## A crystal with a prescribed effective hole mass from among crystals that contain aluminium

Which of 14 crystals that contain aluminium reaches an effective hole mass of 0.80 mₑ, within 0.03 mₑ? To answer this, I computed the effective hole mass of one candidate at a time with PBE in VASP 6.6.1. Table 1 lists the band gap of each candidate, taken from earlier calculations.

| candidate | structure | band gap (eV) |
|---|---|---|
| YAl4N5 | I4/m | 2.5 |
| Y4AlN5 | R-3m | 0.4 |
| Al2GaAs2P | Imm2 | 1.5 |
| AlGa2As3 | Cc | 0.6 |
| LuAlS3 | C2/m | 1.8 |
| Al4SbAs2P | P-42m | 0.6 |
| HfAl2SnO6 | P4/mmm | 1.7 |
| LaLuAl2O6 | R32 | 4.9 |
| Y2Sc2Al3N7 | R-3m | 0.4 |
| YScAlN3 | C2/c | 0.6 |
| La2LuAl3O9 | Cmmm | 3.3 |
| La3ScAl2O9 | P4/mmm | 3.0 |
| Al3GaB2As4P2 | Cm | 0.3 |
| Al2GaB3P3N3 | P31m | 1.0 |

Among crystals that contain aluminium, a larger band gap has in earlier calculations mostly gone together with a larger effective hole mass, and I relied on this to choose the next candidate. The first candidate was LaLuAl2O6, for which I obtained an effective hole mass of 0.94 mₑ. This is too high, so I turned to a crystal with a smaller band gap: La2LuAl3O9, whose band gap is 3.3 eV. It gave 0.87 mₑ. A straight line through the last two results puts the target at a band gap of about 1.7 eV. Of the remaining candidates, HfAl2SnO6 comes closest, at 1.7 eV, and it gave 0.39 mₑ. A linear estimate from the last two results places the target near a band gap of 3.1 eV. The nearest remaining candidate is La3ScAl2O9, with 3.0 eV, which gave 0.78 mₑ. This matches the target of 0.80 mₑ within the tolerance, so the search ended here after four runs.